It is asked which of 11 crystals of space group Pm has a bulk modulus of 219.62 GPa, within 6.00 GPa. The bulk modulus is calculated with PET-MAD-S 1.6+D3(BJ) in UPET 0.3.1 for one candidate at a time.

From earlier calculations, the mean nearest-neighbour distance is known for each of the candidates. The table below gives these values.

| candidate | mean nearest-neighbour distance (Å) |
|---|---|
| WMoSe3S | 2.46 |
| YSc4AlN6 | 2.17 |
| ScAlB2N4 | 1.64 |
| Y3Sc2InN6 | 2.30 |
| Mg2Cd2TeSeS2 | 2.53 |
| Bi2Sb2Te2SeS3 | 2.79 |
| Al4AsP3 | 2.37 |
| AlIn5P6 | 2.48 |
| ZrPtSe2S2 | 2.48 |
| Ga4AsP3 | 2.36 |
| In4AsP3 | 2.55 |

The selection makes use of the observation, from earlier results for crystals of space group Pm, that a larger mean nearest-neighbour distance is mostly accompanied by a lower bulk modulus.

As the first candidate, ZrPtSe2S2 is taken. Its bulk modulus comes out as 35.65 GPa.

This result is too low, so a crystal with a smaller mean nearest-neighbour distance is taken next: ScAlB2N4, with a mean nearest-neighbour distance of 1.64 Å. It gives 217.03 GPa.

For ScAlB2N4, a value of 217.03 GPa is found, which lies within the tolerance, and the search ends after two runs.